### Screening crystals of three elements by volume per atom

The task is to find which of 12 crystals of three elements comes to a volume per atom of 11.96 Å³, allowing 0.50 Å³. The candidates are calculated with PBEsol in the unnamed code, one at a time.

The table below lists the known mean atomic mass for each of the candidates.

| candidate | structure | mean atomic mass (u) |
|---|---|---|
| SiGe3O8 | C2 | 31.16 |
| Zn3CdO4 | P-4m2 | 46.57 |
| MnRhSb6 | C2/m | 111.05 |
| Zr3VC4 | Cmmm | 46.58 |
| HfPb3O8 | Immm | 77.34 |
| AuPtSn8 | C222 | 134.17 |
| W2CO | P3m1 | 98.92 |
| BiTeF | P6_3mc | 118.53 |
| Ba2SnO4 | I4/mmm | 65.34 |
| Mg2SeS | I-42d | 39.91 |
| TiCoN2 | P3m1 | 33.70 |
| Hf2InC | R3m | 120.95 |

Among crystals of three elements, a higher mean atomic mass has mostly been found together with a larger volume per atom in earlier results, so this helped decide which candidate to try next.

1. The first calculation is for Hf2InC and gives 17.24 Å³.
2. This is too high, so the next candidate has a lower mean atomic mass: HfPb3O8, with 77.34 u. It gives 13.72 Å³.
3. The last two results give a straight line. The target lies at a mean atomic mass of about 55.53 u. Of the candidates left, Zr3VC4 is closest (46.58 u). It gives 11.71 Å³.

This result is close enough to the target of 11.96 Å³, so the search ends with this crystal after three runs.